Finding a crystal with a specified Sommerfeld coefficient among crystals with the Heusler structure

The search is for a crystal among 15 crystals with the Heusler structure whose Sommerfeld coefficient is 2.11 mJ/(K²·mol of atoms) within 0.20 mJ/(K²·mol of atoms). Calculations with PBEsol+DMFT in w2dynamics are done for one candidate at a time. Structural relaxation was done separately with r2SCAN, and the relaxed structures were used as input. The calculations assume a paramagnet at 600 K. The following table lists the previously calculated maximum instantaneous d-shell moment of each candidate.

```
candidate  max. instantaneous moment of a d shell (μB)
LiCo2Si                                          1.333
TiTaRu2                                          1.569
NbCo2Ir                                          1.748
Al2CoIr                                          1.353
NbAlCo2                                          1.709
HfAlNi2                                          1.014
AlGaCo2                                          1.342
Ta2RuW                                           1.506
Al2NiPt                                          0.925
AlGaRh2                                          1.141
InCuPd2                                          0.649
TaAlCo2                                          1.457
LiPd2Sn                                          0.631
TaW2Mo                                           1.730
Al2RhIr                                          1.129
```

Earlier results for crystals with the Heusler structure indicate that those with a larger maximum instantaneous d-shell moment mostly have a larger Sommerfeld coefficient, and the choice was guided by this. The search begins with NbAlCo2. Its Sommerfeld coefficient comes out as 6.75 mJ/(K²·mol of atoms). This is too high, so a crystal with a smaller maximum instantaneous d-shell moment is taken next: Ta2RuW, with a maximum instantaneous d-shell moment of 1.506 μB. It gives 0.72 mJ/(K²·mol of atoms). A straight line through the last two results puts the target at a maximum instantaneous d-shell moment of about 1.553 μB. Of the remaining candidates, TiTaRu2 comes nearest (1.569 μB), and it gives 2.20 mJ/(K²·mol of atoms). This crystal meets the tolerance and is the one that was looked for.